We want the strain along [010] under uniaxial stress at which ZrNb5 (P2/m) has a mean nearest-neighbour distance of 2.7897 Å, give or take 0.0010 Å. I used ADP in LAMMPS to find it. At the moment the only settings I can compute are -0.75, 0, +0.75 and +1.5 %.

Starting at 0 %, I got 2.7963 Å. The value is above the target. With a single run the direction is unclear, so I tried +1.5 %. That gives 2.7835 Å. Drawing a straight line through the last two points puts the target near +0.77 %. The nearest setting I can use is +0.75 %. It gives 2.7903 Å. This is close enough to 2.7897 Å. The search ends after three runs.